## Screening crystals that contain caesium by band gap

Which of 8 crystals that contain caesium has a band gap of 4.90 eV, within 0.07 eV? We calculate the band gap with HSE06 in VASP, one candidate after another. The table below collects the volume per atom of every candidate from earlier calculations.

| candidate | volume per atom (Å³) |
|---|---|
| CsI (P6_3/mmc) | 73.6 |
| CsI (rock salt) | 59.0 |
| CsH (zinc blende) | 42.7 |
| CsCl (zinc blende) | 59.6 |
| CsH (rock salt) | 32.4 |
| CsI (zinc blende) | 83.5 |
| Cs2SnI6 (Fm-3m) | 46.1 |
| CsBr (zinc blende) | 68.5 |

Earlier results for crystals that contain caesium show that those with a larger volume per atom mostly have a larger band gap. This guides the choice of candidates.

The first candidate is CsH (zinc blende), and its band gap comes out as 3.78 eV. The result is too low. A larger volume per atom points to CsI (rock salt), with 59.0 Å³, and the calculation gives 4.87 eV. The value lies within the tolerance, so this is the crystal in question and no further candidates need checking.